Selection of a candidate from crystals that contain arsenic on the basis of minimum direct gap

The aim of this search is to identify, among 15 crystals that contain arsenic, one whose minimum direct gap equals 1.36 eV to within 0.06 eV. Each candidate was calculated individually with CP2K 2026.2 at the PBE level. The volume per atom of each candidate, as known from earlier calculations, is listed in the table below.

```
candidate     structure  volume per atom (Å³)
AlGa2As3             Cm                  23.8
Nb2PbAs2O9       I4/mmm                  12.9
B2SbAs              R3m                  16.3
Al3SbAs2          I-4m2                  25.8
Ta2PbAs2O9       I4/mmm                  12.7
Al3In4As4P3         R3m                  25.7
GaIn3AsP3          Pmm2                  25.9
RbCa4AsO3         P-6m2                  25.3
Na4NbSbAs4         I222                  29.5
Al4AsP3           P-4m2                  21.6
Al3Ga2Sb2As3         Cm                  26.3
Ga7As3P4            R3m                  22.2
Al2InAsP2          P3m1                  23.6
Al4GaIn2As7        Imm2                  25.4
Ga4As3P            P3m1                  23.2
```

Among crystals that contain arsenic, a larger volume per atom has in earlier results mostly gone with a smaller minimum direct gap. The selection of candidates was guided accordingly.

We began with GaIn3AsP3, obtaining a minimum direct gap of 0.15 eV. The value lies below the target. The next candidate, Nb2PbAs2O9, has a smaller volume per atom of 12.9 Å³ and yields 1.35 eV. Its value matches the target of 1.36 eV within the tolerance, so this is the crystal being looked for.